I ran PBEsol in VASP to find the biaxial strain in the (0001) plane at which Li2NbBiO6 (R3) reaches a density of 5.51 g/cm³. The tolerance was 0.02 g/cm³. The runs are limited to 0, +1.5, +3 and +4.5 %.

I started at 0 %. That gives 5.80 g/cm³.

Right now the value is too high. Since stretching a crystal usually lowers its density, I moved to +3 %. The value there is 5.52 g/cm³. This is close enough to 5.51 g/cm³. The search ends after two runs.